We look for the biaxial strain in the (001) plane at which MnGaCu2Se4 (I-4) has a strain normal to the plane of −1.22 %, within 0.20 %, using PET-OMat-S in UPET. We can run the calculations at -1.6, -0.8, +0.8 and +1.6 %, and at no other settings.

The first run, at +1.6 %, gives −2.25 %. The value so far is too low. Since a crystal that is stretched in a plane usually gets thinner across it, the next run uses −0.8 %, which gives 1.11 %. From the last two runs, a linear estimate places the target at about +0.86 %. At +0.8 %, the nearest available setting, we obtain −1.12 %. This is within the tolerance, so the search ends here.